This record follows a search for the pressure that brings the lattice parameter c of K3NaCrCl6 (R-3m) to 6.4376 Å, within 0.0300 Å. All runs used MACE-MPA-0 in MACE. Results can be looked up for the settings 0, 2, 4 and 8 GPa, but not for any intermediate setting.

The search begins with a run at 0 GPa. The result is 6.8395 Å.

We know that pressure usually shortens the lattice parameters. With the value too high, the next run uses 4 GPa and gives 6.4537 Å. That is close enough to the target of 6.4376 Å, and the search ends after two runs.